We search 12 crystals that contain rhodium for one with a Debye temperature of 142 K, within 10 K. Each candidate is calculated in turn with PET-OMAD-S in UPET.

Earlier calculations give the mean nearest-neighbour distance for every candidate, as listed here.

```
candidate           mean nearest-neighbour distance (Å)
ZrRh3 (Cu3Au type)                               2.7582
AuRhPb4 (I422)                                   2.9466
AlRh2W (P4/mmm)                                  2.6058
PdRh3 (Cu3Au type)                               2.6880
RhSn2 (fluorite)                                 2.7346
NaLi2Rh3O6 (C2/m)                                2.0755
PtRhPb4 (I422)                                   2.9193
ScRh3 (Cu3Au type)                               2.7355
MgRh (CsCl type)                                 2.6685
Al3Rh2Ir (Cmmm)                                  2.5699
LuRh3B (Pm-3m)                                   2.2326
PtRhMo6 (Pm-3)                                   2.5362
```

Earlier results for crystals that contain rhodium show that those with a larger mean nearest-neighbour distance mostly have a lower Debye temperature. This guides the choice of candidates. We start with NaLi2Rh3O6, which gives 473 K. This is too high, so we go to a crystal with a larger mean nearest-neighbour distance: ZrRh3, whose mean nearest-neighbour distance is 2.7582 Å. It gives 412 K. We need a lower value, so we choose AuRhPb4 with its larger mean nearest-neighbour distance of 2.9466 Å. It gives 141 K. This is the crystal we were after, which ends the search after three runs.